Which of 11 crystals that contain fluorine has a volume per atom of 17.96 Å³, within 0.60 Å³? The volume per atom is calculated with CHGNet 0.3.0+D3(BJ) in the chgnet package for one candidate at a time. The table below lists the mean atomic mass, already known, for each candidate.

\begin{tabular}{lrr}
\hline
candidate & structure & mean atomic mass (u) \\
\hline
SiF4 & C2/c & 20.8 \\
InF3 & ReO3 type & 43.0 \\
RbMnF3 & cubic perovskite & 39.5 \\
RbKMn2F6 & Fm-3m & 34.8 \\
BiF5 & I4/m & 50.7 \\
CrF2 & P2\_1/c & 30.0 \\
KCdF3 & cubic perovskite & 41.7 \\
TiCl2F2 & Cmmm & 31.4 \\
YF3 & ReO3 type & 36.5 \\
Cs4HBr2F & Cmmm & 88.9 \\
SnBr2F2 & Cmmm & 63.3 \\
\hline
\end{tabular}

Among crystals that contain fluorine, a higher mean atomic mass has mostly gone with a larger volume per atom in earlier results, and this guides the search.

1. Calculated first, CrF2 gives 13.00 Å³.
2. That is too low, so a crystal with a higher mean atomic mass comes next: InF3, whose mean atomic mass is 43.0 u. It gives 18.13 Å³.

Since this is within the tolerance of the target value, this crystal is the one that was looked for, found after two runs.